A crystal with a specified electron affinity from among single layers

Among 15 single layers, we searched for one with an electron affinity of 3.87 eV, within 0.10 eV, calculating one candidate at a time with VASP 6.6.1 at the r2SCAN+rVV10 level. The geometries were taken from earlier relaxations performed with rev-vdW-DF2.

Table entries below give the band gap of each candidate as known from earlier calculations.

| candidate | band gap (eV) |
|---|---|
| Ge2SeS | 1.5 |
| GeSnBi4Te8 | 0.9 |
| WSe2 | 1.7 |
| SnO | 3.3 |
| VClO | 0.2 |
| MnSnP2S6 | 1.7 |
| ZrSn2Se6 | 0.5 |
| Sn2SeS | 1.2 |
| Sc2Ge2Se5 | 1.1 |
| HfSnO3 | 4.0 |
| Ge4SeS3 | 1.4 |
| SnSO4 | 4.8 |
| BN | 5.2 |
| GeSnPCl | 1.3 |
| PbBr2 | 3.2 |

Among single layers, a larger band gap has mostly gone with a smaller electron affinity in earlier results, and the choice of candidates is guided by this. We began with ZrSn2Se6, whose electron affinity comes out as 5.66 eV. As the result is too high, PbBr2 was taken next because of its larger band gap, 3.2 eV, and it gives 4.11 eV. On a linear estimate, the target should be met at a band gap near 3.6 eV. SnO, with a band gap of 3.3 eV, is the nearest of the remaining crystals and gives 2.41 eV. The search therefore concludes without finding a suitable crystal. According to the guiding rule and the values obtained so far, the band gap of the wanted crystal should lie between 3.2 eV and 3.3 eV, but every untried candidate lies outside this window. The nearest value, 4.11 eV, was found for PbBr2.